### Finding a crystal with a chosen defect formation energy among point defects in crystals that contain selenium

The question is which of 15 point defects in crystals that contain selenium has a defect formation energy of 3.424 eV, within 0.100 eV. The defect formation energy is calculated with PET-OMAD-S in UPET, one candidate at a time. From earlier calculations we already know the maximum shift of a host atom of each candidate:

| candidate | crystal structure | defect | max. shift of a host atom (Å) |
|---|---|---|---|
| AgSnSe2 | R-3m | Se-on-Sn antisite, cell of 28 atoms | 0.085 |
| Zn2Cd4SeS5 | Cm | H interstitial, cell of 25 atoms | 0.688 |
| Nb4GaSe8 | F-43m | Ga interstitial, cell of 27 atoms | 0.166 |
| Nb2Se3 | P2_1/m | Se vacancy (5-fold site), cell of 29 atoms | 0.239 |
| Hf6Ta2TeSe14S | – | Hf vacancy (site 3 of 4), sheet, cell of 23 atoms | 0.370 |
| SnPb2SeS2 | P3m1 | Pb vacancy (next to 3 S and 3 Se), cell of 23 atoms | 0.258 |
| Zn2SeS | P3m1 | S-on-Zn antisite (site 5 of 6), cell of 36 atoms | 0.144 |
| PtTeSe | P3m1 | Se-on-Te antisite, cell of 27 atoms | 0.042 |
| MgCdSeS | Pmm2 | Cd vacancy, cell of 31 atoms | 0.869 |
| MgPbTeSe | R3m | Se vacancy, cell of 27 atoms | 0.359 |
| SnPbSe2 | Cm | Sn vacancy (site 1 of 3), cell of 23 atoms | 0.125 |
| Sn2SeS3 | – | Se-on-S antisite (site 1 of 3), sheet, cell of 36 atoms | 0.033 |
| Pb2TeSe | P4mm | Se vacancy, cell of 31 atoms | 0.449 |
| HfTeSe | – | Te-on-Se antisite, sheet, cell of 48 atoms | 0.042 |
| Pb4Te3Se | R-3m | Se vacancy, cell of 31 atoms | 0.160 |

A rule of thumb from earlier work on point defects in crystals that contain selenium: where the maximum shift of a host atom is larger, the defect formation energy is mostly higher. This guides the choice here. First up is the Hf vacancy in Hf6Ta2TeSe14S, with a defect formation energy of 5.016 eV. That is too high, so the next candidate should have a smaller maximum shift of a host atom: the Se-on-Sn antisite in AgSnSe2, with 0.085 Å. It gives 1.380 eV. The linear estimate through the last two runs is a maximum shift of a host atom near 0.245 Å. The best match left is the Se vacancy in Nb2Se3, with 0.239 Å, giving 3.412 eV. So this crystal is the one, found after three runs.